## Search among crystals of space group P-6m2 for a specified density

From a set of 11 crystals of space group P-6m2, a crystal with a density of 7.300 g/cm³ (tolerance 0.100 g/cm³) is sought. The calculations are carried out with PBE in GPAW, for one candidate at a time. The mean atomic mass of each candidate is already known and is listed below.

| candidate | mean atomic mass (u) |
|---|---|
| Cu2TeSe | 83.42 |
| Mn2BiSb | 110.15 |
| Ti4TeS3 | 51.91 |
| LiMgCo12P8 | 44.83 |
| Si2Pb | 87.79 |
| Ta2CO | 97.48 |
| Zn2SeS | 60.45 |
| CaMg4Mn | 32.04 |
| NbVCN | 42.47 |
| NaIn2TlC2 | 80.17 |
| In2AgAuSn2 | 128.65 |

For crystals of space group P-6m2, previous results show a tendency for the density to be higher where the mean atomic mass is higher. This is used to guide the search.

1. Calculated first, Ti4TeS3 gives a density of 5.263 g/cm³.
2. Too low. The search turns to NaIn2TlC2, whose mean atomic mass of 80.17 u is higher, and finds 6.397 g/cm³.
3. A linear estimate from the two most recent results places the target near a mean atomic mass of 102.67 u. The closest remaining candidate is Ta2CO (97.48 u), which yields 14.194 g/cm³.
4. Linear estimation from the two latest results points to a mean atomic mass near 82.17 u. The remaining candidate closest to this is Cu2TeSe (83.42 u), for which the result is 7.272 g/cm³.

This is close enough to the target of 7.300 g/cm³, and the search concludes with this crystal after four runs.